**Electronic permittivity of BN (wurtzite) as a function of strain along [0001] under uniaxial stress**

Calculations with PBEsol+D3(BJ) in VASP are used to identify the strain along [0001] under uniaxial stress that brings the electronic permittivity of BN (wurtzite) to 4.599, within 0.004. For this purpose, computations are limited to the values -3, -1.5, 0, +1.5 and +3 %.

An initial calculation at +1.5 % yields 4.658. The result lies above the target. Since one run alone does not show which way to go, a further calculation follows at 0 %. It yields 4.634.

The last two runs, joined by a straight line, indicate the target at roughly -2.2 %. The closest setting that can be used is -1.5 %, where the result is 4.615. A straight line fitted to the last two values meets the target at approximately -2.8 %. The run at -3 %, the setting closest to this estimate, returns 4.601. The target is thereby reached within the tolerance, and the search closes after four runs.